For SnS2 (CdI2 type), we search for the number of layers that gives a minimum direct gap of 1.56 eV, within 0.01 eV, using rev-vdW-DF2 as implemented in VASP. We compute this quantity only at 1, 2, 3 and 5 layers.

At 3 layers, the calculation yields 1.61 eV. Being too high, this result needs a second run to indicate the direction. At 1 layer, we obtain 1.74 eV. This moves away from the target. Turning to the other side, we run at 5 layers and obtain 1.56 eV. The result meets the tolerance, and no further runs are needed.